Matching a target electron affinity within films with (010) faces that contain nitrogen

One at a time, candidates from 8 films with (010) faces that contain nitrogen are calculated with PBE in VASP 6.6.1, until one shows an electron affinity of 3.5 eV within 0.1 eV.

Earlier calculations give the mean nearest-neighbour distance of each candidate, as listed below.

```
candidate,crystal structure,film,mean nearest-neighbour distance (Å)
YScN2(010),C2/m,6.7 Å,2.1312
YScInN3(010),Imm2,9.5 Å,2.2791
GaAlN2(010),Cm,4.8 Å,1.8531
Y2ScInN4(010),Cm,8.4 Å,2.2002
Ga3AlN4(010),Cm,8.0 Å,1.8888
ZrWN2O2(010),Pc,10.2 Å,1.9371
AlGa2P2N(010),Cm,3.7 Å,2.0028
Si2GeN4(010),P2_1/m,4.5 Å,1.7062
```

Among films with (010) faces that contain nitrogen, a larger mean nearest-neighbour distance has mostly gone with a smaller electron affinity in earlier results, and the search uses this as a guide. The first candidate is Si2GeN4(010), with an electron affinity of 5.4 eV. To bring the value down, a crystal with a larger mean nearest-neighbour distance is chosen: AlGa2P2N(010), at 2.0028 Å. It gives 3.6 eV. That matches the target of 3.5 eV, and the search stops with this crystal.